The pressure is sought at which Cu2SbBr (P3m1) has a lattice parameter a of 3.987 Å within 0.003 Å. Each run is a PBE+D3(BJ) calculation in VASP 6.6.1. Runs can be performed at 0, 0.5, 1 and 2 GPa and at no other setting.

The first run, at 2 GPa, gives 3.939 Å. So far the value is too low, and pressure usually shortens the lattice parameters. This points to 0.5 GPa, which gives 3.988 Å. The result is within the tolerance, so the search stops here, after two runs. Between the runs, interpolation gives 3.987 Å at about 0.531 GPa.